Finding the pressure that gives HfPbO3 (cubic perovskite) a target density

The task is to find the pressure that gives HfPbO3 (cubic perovskite) a density of 10.32 g/cm³, to within 0.01 g/cm³. The runs use CHGNet 0.3.0 in the chgnet package. Calculations are available only at the following settings: 0, 2, 4 and 6 GPa.

We start at 2 GPa and obtain 10.16 g/cm³. So far the result is too low. It is known that pressure raises the density. The search therefore continues with 4 GPa and obtains 10.25 g/cm³. Drawing a straight line through the last two results puts the target near 5.6 GPa. At the nearest setting, 6 GPa, the result is 10.32 g/cm³. The result is close enough to the target of 10.32 g/cm³, and the search stops here.